### Looking through crystals of space group P-6m2 that contain sulfur for a given density

Among 16 crystals of space group P-6m2 that contain sulfur, I searched for one with a density of 4.81 g/cm³, within 0.20 g/cm³. The calculations used PET-OMat-S in UPET, one candidate per run. The candidates and their known mean atomic mass:

\begin{tabular}{lr}
\hline
candidate & mean atomic mass (u) \\
\hline
HgPb5S6 & 119.08 \\
Na6GeS & 30.33 \\
Y2MgSiS6 & 42.26 \\
Na6CS & 22.75 \\
Y2ZnSnS6 & 55.43 \\
Na6SiS & 24.76 \\
Y2NiSnS6 & 54.76 \\
TiWCS & 68.94 \\
YNbSN2 & 48.38 \\
Na2VCS & 28.20 \\
Ti6SeS5 & 43.87 \\
KLi2CuS2 & 30.11 \\
BaSrNi2S6 & 53.47 \\
Y8BiSb3S6 & 82.10 \\
Li6CS & 10.71 \\
TaInS2 & 89.97 \\
\hline
\end{tabular}

Earlier results for crystals of space group P-6m2 that contain sulfur show that those with a higher mean atomic mass mostly have a higher density. I used that to choose among the candidates.

1. Y2MgSiS6 came first. Its density is 3.04 g/cm³.
2. The result is below the target. I moved to a crystal with a higher mean atomic mass, TiWCS with 68.94 u. It comes out at 9.03 g/cm³.
3. Joining the last two results with a straight line, the target falls at a mean atomic mass of about 50.14 u. Of the remaining crystals, YNbSN2 is closest, at 48.38 u. It gives 5.30 g/cm³.
4. From the last two runs, a linear estimate gives a mean atomic mass of roughly 45.68 u. Ti6SeS5 has 43.87 u, the nearest of those left. The result is 4.80 g/cm³.

This is the one. The search among the crystals stops here.